Which of 14 crystals that contain indium has an elastic constant C12 of 28.64 GPa, within 3.00 GPa? Candidates were calculated one at a time using PBE in VASP. The formation energy of each candidate was already known from earlier calculations and is listed below.

\begin{tabular}{lrr}
\hline
candidate & structure & formation energy (eV/atom) \\
\hline
Sc3In2N5 & R-3m & -0.99 \\
LiIn2Ru & Heusler & -0.14 \\
Al2GaIn2Sb5 & R3m & -0.13 \\
Al3In2SbAs4 & R3m & -0.30 \\
GaIn3Sb4 & P-43m & -0.12 \\
YSc2In2N5 & I4mm & -0.92 \\
Sc2InN3 & P-3m1 & -1.16 \\
Ga2InBSb4 & P3m1 & 0.16 \\
Al2GaInSb4 & P-42m & -0.14 \\
Ba2TaInO6 & P4/mmm & -2.61 \\
AlInPd & half-Heusler & -0.43 \\
LaIn2Sn & P4/mmm & -0.54 \\
In2AsP & P-4m2 & -0.23 \\
AlInO3 & P6\_3/mmc & -2.27 \\
\hline
\end{tabular}

The choice was guided by earlier results for crystals that contain indium, among which a higher formation energy mostly went with a lower elastic constant C12.

The first candidate was AlInPd, with an elastic constant C12 of 77.29 GPa. The value was above the target. GaIn3Sb4 followed, with a higher formation energy of -0.12 eV/atom, and yielded 28.73 GPa. The requirement was met, and no further crystals were examined.